**Matching a wanted maximum zone-centre phonon frequency without LO shift within crystals that contain magnesium**

We search 11 crystals that contain magnesium for a maximum zone-centre phonon frequency without LO shift of 260.7 cm⁻¹, within 20.0 cm⁻¹, running PBEsol in VASP 6.6.1 on a single candidate at each step. The table below collects the bulk modulus of the candidates from earlier calculations.

| candidate | structure | bulk modulus (GPa) |
|---|---|---|
| Mg5ZnSe6 | C2/m | 67.7 |
| Mg2Sb | I4/mmm | 49.2 |
| MgB2 | P6/mmm | 152.8 |
| CsMgF3 | cubic perovskite | 71.5 |
| MgAl4PbO8 | F-43m | 170.9 |
| Mg2ScTa | Pmm2 | 74.0 |
| Y2MgS4 | spinel | 66.6 |
| MgBeHg2Te4 | P3m1 | 42.5 |
| MgCdHgTe3 | P3m1 | 39.8 |
| LiMg2AlSe4 | I-42m | 43.1 |
| Mg2SiGeO6 | R3 | 189.2 |

The search draws on earlier results for crystals that contain magnesium, which show that a higher bulk modulus mostly comes with a higher maximum zone-centre phonon frequency without LO shift. We start with Mg5ZnSe6, which gives 323.1 cm⁻¹. This is too high, so the next candidate has a lower bulk modulus: Mg2Sb, at 49.2 GPa. It gives 260.9 cm⁻¹. This meets the target of 260.7 cm⁻¹, and the search stops after two runs.